Target longitudinal speed of sound among crystals of space group P4/mmm

Here I try to find, out of 10 crystals of space group P4/mmm, one whose longitudinal speed of sound is 4.4 km/s within 0.1 km/s. Each candidate is calculated separately with SevenNet-0 in SevenNet. Each candidate's mean atomic mass is known beforehand and appears below.

| candidate | mean atomic mass (u) |
|---|---|
| Cr5Ni4Pt | 69.0 |
| Ti2Ta2NbIr5 | 151.2 |
| Sr2ScBiO6 | 52.5 |
| Sr2HfNbO6 | 54.3 |
| HfTiAsC | 78.3 |
| TaMoC2 | 75.2 |
| ScTaCo2 | 85.9 |
| Sr2TiPbO6 | 52.6 |
| Ba2TiPbO6 | 62.6 |
| KSrNb2O6 | 40.9 |

For crystals of space group P4/mmm, a higher mean atomic mass has mostly gone with a lower longitudinal speed of sound in earlier results, and this guided my choice. For HfTiAsC, the first candidate, I get 6.0 km/s. That is too high, so I take a crystal with a higher mean atomic mass next: Ti2Ta2NbIr5, with 151.2 u. It gives 4.4 km/s. This crystal meets the target of 4.4 km/s, which ends the search.